Screening crystals that contain phosphorus for a target maximum zone-centre phonon frequency without LO shift

Among 12 crystals that contain phosphorus, I looked for one with a maximum zone-centre phonon frequency without LO shift of 818.0 cm⁻¹ within 8.0 cm⁻¹, calculating the maximum zone-centre phonon frequency without LO shift with vdW-DF-cx in SIESTA for one candidate at a time. Earlier calculations provide the mean nearest-neighbour distance for each of the candidates. These values are collected in the table below.

```
candidate     structure  mean nearest-neighbour distance (Å)
Hg2PI               R3m                                2.612
Al3As2P           I-4m2                                2.440
Mg2PI               R3m                                2.577
In2SbP            P-4m2                                2.670
BP             wurtzite                                1.974
ScPdP      half-Heusler                                2.580
ZrPCl             P-4m2                                2.616
MoP             WC type                                2.455
Mg2PCl              R3m                                2.497
Ca2P               R-3m                                2.820
AlAsPN            P-6m2                                2.217
Ni2PI             P-6m2                                2.440
```

The choice of candidates was guided by earlier results for crystals that contain phosphorus, in which a larger mean nearest-neighbour distance was mostly accompanied by a lower maximum zone-centre phonon frequency without LO shift.

1. I started the search with MoP, whose maximum zone-centre phonon frequency without LO shift came out as 411.4 cm⁻¹.
2. This is too low, so I turned to a crystal with a smaller mean nearest-neighbour distance: BP, whose mean nearest-neighbour distance is 1.974 Å. It gave 813.9 cm⁻¹.

The crystal thus meets the criterion, and the search was complete after two runs.